### Sr2Hg2TeC (P-6): lattice parameter c against pressure

We search for the pressure that brings the lattice parameter c of Sr2Hg2TeC (P-6) to 8.759 Å. The tolerance is 0.006 Å. All runs use PBE+D4 in CP2K. Runs are possible only at 0, 0.5, 1 and 1.5 GPa.

A run at 1.5 GPa comes first. It gives 8.678 Å. The current value is too low. The next setting follows from physics, because pressure usually shortens the lattice parameters. We choose 0.5 GPa. It yields 8.762 Å.

The result lies within the tolerance. No further runs are needed. By interpolation, the value would be exactly 8.759 Å at about 0.536 GPa.